Finding the biaxial strain in the (010) plane that gives Cd5SeS4 (Cm) the band gap we want

We want to find the biaxial strain in the (010) plane at which Cd5SeS4 (Cm) has a band gap of 0.96 eV, give or take 0.02 eV. To get there, we run AM05 in SIESTA. Before any of this, the crystal structures were relaxed using r2SCAN. We can only run it at 0, +1, +2 and +3 %, so those are the settings to pick from.

First try: 0 %, which gives 1.06 eV.

Here the first run already used the outermost setting and landed too high. With only one side left to try, we take +1 %, and the result is 0.97 eV. That's within the tolerance of the target, so we can stop here.